Which of 12 films that contain selenium has an ionisation energy of 5.768 eV, to within 0.050 eV? To answer this, the ionisation energy is calculated for individual candidates in turn, using PBEsol in Quantum ESPRESSO. The following table summarises the band gap of the candidates, taken from earlier calculations.

| candidate | crystal structure | film | band gap (eV) |
|---|---|---|---|
| SnPbTeSe(11-20) | R3m | 4.4 Å | 1.07 |
| Zn2TeSe(11-20) | R3m | 4.1 Å | 2.40 |
| CdPbTeSe(11-20) | R3m | 8.5 Å | 0.84 |
| Zn2HgSeS2(100) | Imm2 | 7.9 Å | 1.50 |
| Pb4TeSe2S(100) | C2/m | 14.2 Å | 1.00 |
| Pb3TeSeS(110) | I4mm | 9.3 Å | 0.65 |
| MgZn3Se2S2(11-20) | P3m1 | 5.9 Å | 2.54 |
| CdHg4Te4Se(11-20) | R3m | 9.1 Å | 0.69 |
| GeSe(11-20) | R3m | 3.9 Å | 0.97 |
| Sn4PbSe5(110) | I4/mmm | 9.0 Å | 0.17 |
| ZnCdSe2(11-20) | R3m | 4.1 Å | 2.10 |
| Ge2TeSe(11-20) | R3m | 8.1 Å | 0.57 |

Earlier results for films that contain selenium show that those with a larger band gap mostly have a higher ionisation energy. This guides the choice of the next candidate.

1. A first calculation, for Ge2TeSe(11-20), gives 4.725 eV.
2. Since the result falls short of the target, the next candidate should have a larger band gap. This is ZnCdSe2(11-20) (2.10 eV), which gives 5.780 eV.

This crystal meets the target of 5.768 eV within the tolerance and is the one sought.